# Searching arsenic-doped crystals for a chosen substitution energy

In this example, the question is which of 12 arsenic-doped crystals has a substitution energy of 3.122 eV, within 0.100 eV. We calculate the substitution energy for one candidate at a time, using MACE-MPA-0 in MACE. From earlier calculations we already know the change in volume per atom of each candidate. The table lists them.

```
candidate	crystal structure	defect	change in volume (%)
Si2Ge2SnC	P3m1	As-doped, −2% biaxial strain in the (0001) plane, cell of 24 atoms	-0.03
CuSi2P3	P3m1	As-doped, cell of 24 atoms	1.07
Co3NiSi8	C2/m	As-doped, cell of 36 atoms	0.72
Y4TaN5	I4	As-doped, cell of 40 atoms	4.00
SiN2	Pa-3	As-doped, cell of 24 atoms	2.71
AlP	Imm2	As-doped, −1% biaxial strain in the (110) plane, cell of 32 atoms	0.43
TiTaSi2	Immm	As-doped, +1% biaxial strain in the (010) plane, cell of 32 atoms	0.99
AlGaBi2	Cm	As-doped, cell of 24 atoms	-2.64
Si7Ge	R3m	As-doped, +1% biaxial strain in the (0001) plane, cell of 32 atoms	-0.16
ZrHf2TiSi8	Pm	As-doped, cell of 24 atoms	0.80
ZnHg2Te3	Cm	As-doped, cell of 24 atoms	-2.14
SiSn	P3m1	As-doped, cell of 24 atoms	-1.92
```

What do earlier results for arsenic-doped crystals tell us? Mostly, a larger change in volume per atom goes together with a higher substitution energy, and we will let this guide the choice. The first candidate is As-doped ZnHg2Te3, and its substitution energy comes out as 0.710 eV. This is too low, so a crystal with a larger change in volume per atom is taken next: As-doped CuSi2P3, with 1.07 %. It gives 0.114 eV. Contrary to expectation, As-doped CuSi2P3 moved the result away from the target. The change in volume per atom alone does not decide the outcome, and the search goes on. Because the result is too low, we choose As-doped Y4TaN5, whose change in volume per atom of 4.00 % is larger. Its result is 3.127 eV. This is the crystal we were looking for, so the search is finished.